The task: find the share of S replaced by Te that gives SrS (rock salt) a volume per atom of 31.48 Å³, within 0.50 Å³. We calculate with PBEsol in Quantum ESPRESSO. We can run the calculation only at 0, 25, 50, 75 and 100 %.

Run one uses 25 % and yields 29.19 Å³.
The value is too low. One run does not show which way to go, so we try 0 %. It gives 26.58 Å³.
A straight line through the last two runs reaches the target at about 47 %. The nearest available setting is 50 %. It gives 31.63 Å³.
This is close enough. We end the search here.